We want to find, among 10 crystals of three elements, one whose elastic constant C11 is 419 GPa to within 7 GPa. Each candidate is calculated in turn with PET-MAD-S 1.6 in UPET. Below is the volume per atom of every candidate as obtained in earlier calculations.

```
candidate  structure  volume per atom (Å³)
Co2IN          P-4m2                  15.9
LiIn2Cu        F-43m                  18.3
InAg4Ge        P-6m2                  18.6
Mo2SiC          R-3m                  12.7
ScZrN2          R-3m                  11.7
ZnTlGe        P6_3mc                  25.4
Sr2AuP       Heusler                  26.4
ThCu2Si2      P4/nmm                  16.5
Si14GeSn       P-42m                  21.1
Al7As6P          R3m                  22.6
```

To pick candidates, we rely on what earlier results for crystals of three elements show: those with a larger volume per atom mostly have a lower elastic constant C11.

1. For InAg4Ge, the first candidate, the calculation yields 95 GPa.
2. Because the result is too low, we choose ScZrN2 next, whose volume per atom of 11.7 Å³ is smaller. Its value is 416 GPa.

This is within the tolerance, so ScZrN2 is the answer, with a value of 416 GPa.